### Search among crystals of space group P-3m1 for a given maximum zone-centre phonon frequency without LO shift

This search covers 14 crystals of space group P-3m1, and the aim is a maximum zone-centre phonon frequency without LO shift of 125.1 cm⁻¹ within 20.0 cm⁻¹. Candidates are calculated one by one with PET-MAD-S 1.6 in UPET.

Each candidate's mean atomic mass, known beforehand, appears in the table below.

| candidate | mean atomic mass (u) |
|---|---|
| Rb4TaGaF12 | 46 |
| Cs2NaI3 | 112 |
| AuSn2Bi | 161 |
| Ba2ZrHfS6 | 74 |
| Ge2PbSe3 | 98 |
| SrCd2As2 | 92 |
| Hf6CN5 | 96 |
| Mg3P2 | 27 |
| AlCu2Pt | 87 |
| Mg3As2 | 45 |
| NbMo2N3 | 54 |
| Cd2PbSe2S | 104 |
| InAu3Ge4 | 125 |
| Mg6Te5Se | 72 |

Among crystals of space group P-3m1, a higher mean atomic mass has mostly gone with a lower maximum zone-centre phonon frequency without LO shift in earlier results. The choice of candidates follows this trend.

Starting with Mg3As2, the calculation gives 293.8 cm⁻¹. With the result too high, Ba2ZrHfS6 is chosen for its higher mean atomic mass of 74 u. It yields 359.0 cm⁻¹. This does not follow the rule of thumb: Ba2ZrHfS6 lies further from the target than before, so more than the mean atomic mass is involved. The search continues. With the result too high, InAu3Ge4 is chosen for its higher mean atomic mass of 125 u. It yields 174.6 cm⁻¹. This is too high, so a crystal with a higher mean atomic mass is next: AuSn2Bi, with 161 u. It gives 130.0 cm⁻¹. Its value matches the target of 125.1 cm⁻¹ within the tolerance, so the search ends here.